## On the pressure required for a chosen mean nearest-neighbour distance in Ti4Al3CoCu8 (P4/mmm)

We determine the pressure at which the mean nearest-neighbour distance of Ti4Al3CoCu8 (P4/mmm) reaches 2.4722 Å to within 0.0040 Å, using r2SCAN calculations in the unnamed code. The settings considered here are limited to 0, 4, 8, 12 and 16 GPa.

At 0 GPa, the first run returns 2.5511 Å. The result to date is too high. It is established that pressure usually brings the atoms closer together, so the search continues with 4 GPa, for which a value of 2.5286 Å is obtained. The last step moved in the right direction but not far enough, so the next run is at 12 GPa, further along. It gives 2.4907 Å. The last two runs, joined by a straight line, indicate a setting of about 15.9 GPa. The nearest available choice is 16 GPa, returning 2.4744 Å. The target is reproduced within the tolerance, and the search terminates at this point.